For LiInO (C2/m), we look for the pressure at which the density equals 4.754 g/cm³ within 0.030 g/cm³. Each run uses r2SCAN in the unnamed code. The setting must come from the list 0, 2, 4 and 8 GPa, as these are the only values at which a run is possible.

At 0 GPa, the starting point, the calculation yields 4.662 g/cm³. So far the value is too low. Given that pressure raises the density, the search turns to 4 GPa, where the calculation yields 4.969 g/cm³. A straight line through the two latest runs meets the target near 1.2 GPa. The closest setting on offer is 2 GPa. It returns 4.824 g/cm³. The search ends without a setting inside the tolerance. The results for 0 GPa and 2 GPa, which are adjacent, bracket the target 4.754 g/cm³. Of these, 2 GPa comes closest and gives 4.824 g/cm³. Interpolating linearly between them yields about 1.1 GPa for the target.